My question here is simple: what biaxial strain in the (010) plane brings the mean nearest-neighbour distance of GaAlP2 (Cm) to 2.396 Å, give or take 0.001 Å? To find out, I ran MACE-MPA-0 calculations in MACE. Only the following settings could be computed: 0, +1, +2 and +3 %.

My first run, at 0 %, gives 2.382 Å.

So far the value was too low. It is well established that stretching a crystal usually moves its atoms apart, so the next setting to try was +2 %, and it gave 2.396 Å.

That result lies within the tolerance, so two runs were all it took.